Target: a volume per atom of 15.883 Å³ for PdPt3SiGe3 (Pm), within 0.020 Å³, set by biaxial strain in the (010) plane. Runs use PBEsol in VASP. The accessible settings are limited to -1.6, -0.8, 0, +0.8 and +1.6 %.

At 0 %, the first result is 15.785 Å³. Because stretching a crystal usually gives it more volume, a value that is too low calls for a move to +0.8 %. That setting gives 15.882 Å³. The target 15.883 Å³ is met within the tolerance, which ends the search after two runs.